Our task is to find, among 9 crystals of space group C2/m, a crystal whose maximum zone-centre phonon frequency without LO shift is 713.49 cm⁻¹, within 20.00 cm⁻¹. Each candidate is calculated in turn with PET-OMat-S+D3(BJ), using UPET.

We start from the mean atomic mass of the candidates, known in advance and given in the following table.

| candidate | mean atomic mass (u) |
|---|---|
| MgZnH4O4 | 15.77 |
| Sb2TeSeS | 96.43 |
| PtSnSe2S2 | 89.31 |
| WMoTe4 | 131.70 |
| Cd2HgCl6 | 70.90 |
| As2Se3 | 77.35 |
| As2Te3 | 106.53 |
| As2S3 | 49.20 |
| Ga2O3 | 37.49 |

Earlier results for crystals of space group C2/m show that those with a higher mean atomic mass mostly have a lower maximum zone-centre phonon frequency without LO shift. We use this to guide the choice.

We begin with PtSnSe2S2, for which the calculation gives 317.33 cm⁻¹. This is too low, so we turn to a crystal with a lower mean atomic mass: As2Se3, whose mean atomic mass is 77.35 u. It gives 245.78 cm⁻¹. Here the rule of thumb fails: the result for As2Se3 moved away from the target. The mean atomic mass alone does not fix the outcome, and we keep searching. We fall short of the target, so the next candidate is Cd2HgCl6, with a lower mean atomic mass of 70.90 u. Its result is 221.66 cm⁻¹. The result for Cd2HgCl6 moved away from the target, against the rule of thumb, so the mean atomic mass is not all that counts. We continue the search. We fall short of the target, so the next candidate is Ga2O3, with a lower mean atomic mass of 37.49 u. Its result is 723.81 cm⁻¹. That is close enough to the target of 713.49 cm⁻¹, so this crystal is our answer.